## Tuning the mean nearest-neighbour distance of Ca2SbPO6 (Fm-3m) by pressure

At what pressure would the mean nearest-neighbour distance of Ca2SbPO6 (Fm-3m) reach 1.9507 Å, within 0.0020 Å? Calculations with PBE in VASP were used to find out. Only a fixed set of settings was available for the simulations: 0, 4, 8 and 12 GPa.

Starting at 0 GPa, the calculation returned 1.9910 Å. With the current value too high, the search drew on a basic fact: pressure usually brings the atoms closer together. Following it, the next run was made at 8 GPa and gave 1.9630 Å.

A straight line through the last two runs reached the target at about 11.5 GPa. The nearest available setting was 12 GPa, which gave 1.9509 Å. The value was within the tolerance of the target, which ended the search after three runs.